Target: an elastic constant C11 of 471.22 GPa ± 2.00 GPa for TaNbN2 (P321). The setting varied is share of Nb replaced by V, and each run is a PET-OMAD-S calculation in UPET 0.3.1. The available settings are limited to 0, 33.3, 66.7 and 100 %.

Run 1 is at 33.3 % and gives 464.98 GPa. As the result falls short of the target and one run cannot indicate the way to go, a further calculation is done at 66.7 %, with a result of 476.71 GPa. The settings 33.3 % and 66.7 % are adjacent, and their results bracket 471.22 GPa. Neither is close enough, so no setting is accepted. The nearest result is 476.71 GPa, from 66.7 %, and a straight line between the two points crosses the target at about 51 %.